# Tuning the density of TlPF6 (R-3m) by biaxial strain in the (0001) plane

Target: a density of 4.792 g/cm³ for TlPF6 (R-3m), to within 0.009 g/cm³. Variable: biaxial strain in the (0001) plane. Calculations: PET-OMAD-S, UPET. Calculations are available only at -1, 0, +1 and +2 %.

An initial calculation at 0 % gives 4.734 g/cm³.

The result is too low. The next setting, −1 %, was taken on the side indicated by the fact that stretching a crystal usually lowers its density. It gave 4.796 g/cm³. The deviation from the target 4.792 g/cm³ is within the tolerance, so the search stops here.